At which biaxial strain in the (001) plane does the density of Li2CdSiO4 (C2/m) come to 4.609 g/cm³, within 0.020 g/cm³? This was determined from PBEsol calculations in VASP 6.6.1. Within this study, runs can be made at -2.4, -1.2, 0, +1.2 and +2.4 % and at no other setting.

The first run, at -1.2 %, gives 4.774 g/cm³. At this stage the result was too high. It is known that stretching a crystal usually lowers its density, so 0 % was chosen next, giving 4.692 g/cm³. A straight line through the last two runs reaches the target at about +1.2 %. The nearest available setting, +1.2 %, gives 4.610 g/cm³. No further settings were tried, as this value falls within the tolerance. The search thus required three runs.